Which of 10 crystals that contain gallium has a maximum zone-centre phonon frequency without LO shift of 899 cm⁻¹, within 20 cm⁻¹? We calculate the maximum zone-centre phonon frequency without LO shift with PET-MAD-S 1.6+D3(BJ) in UPET 0.3.1, one candidate at a time. Here is the mean nearest-neighbour distance of each candidate, as found in earlier calculations.

```
candidate,structure,mean nearest-neighbour distance (Å)
Ga3AlN4,P-43m,1.908
GaInS3,Cmc2_1,2.330
GaCd2CuS4,I-42m,2.353
GaIn4Sb4P,Cm,2.641
YGa2N3,P-3m1,2.193
Ga3In3WO12,R3,1.939
ScGaN2,R-3m,2.155
GaAlP2,P3m1,2.354
Ga5SbAs4,R3m,2.456
GaInAsP,Pmm2,2.445
```

We can lean on earlier results for crystals that contain gallium. In those, crystals with a larger mean nearest-neighbour distance mostly had a lower maximum zone-centre phonon frequency without LO shift. The choice follows this trend. We start with GaIn4Sb4P. The result is 300 cm⁻¹. That is too low. So next we pick a crystal with a smaller mean nearest-neighbour distance: Ga3In3WO12, at 1.939 Å. It gives 891 cm⁻¹. That is close enough to 899 cm⁻¹. This crystal is the one we wanted.